This section looks for the pressure at which the band gap of TaVO5 (Pm) comes to 1.214 eV (to within 0.007 eV). The calculations use r2SCAN+rVV10 in VASP. The crystal structures had been relaxed beforehand with another method, r2SCAN. Only the settings 0, 1.5, 3 and 4.5 GPa are available for calculation.

The first run, at 1.5 GPa, gives 1.202 eV. Too low, then. Since one run alone does not indicate the direction, we make a second at 4.5 GPa and obtain 1.253 eV. As the target lies between the results for 1.5 GPa and 4.5 GPa, a run at 3 GPa, between them, comes next. It gives 1.237 eV. The search ends without a setting that fits. Between 1.5 GPa and 3 GPa, which sit next to each other among the available settings, the results bracket 1.214 eV but both miss the tolerance. The nearer one is 1.5 GPa, giving 1.202 eV, and a straight-line estimate places the target at about 2.0 GPa.